# Finding the strain along [0001] under uniaxial stress at which Si4PbC5 (R3m) reaches a given uniaxial stress

I looked for the strain along [0001] under uniaxial stress at which the uniaxial stress of Si4PbC5 (R3m) comes to 3.871 GPa, within 0.400 GPa, using PBE in VASP. The setup allows runs at -1, -0.5, +0.5 and +1 % and at no other settings.

I started at +0.5 %, which gives 2.076 GPa. The value so far is too low. Since more stretching needs more tensile stress, the next run was +1 %, which gave 4.112 GPa. +1 % gives 4.112 GPa, which meets the target. The search took two runs.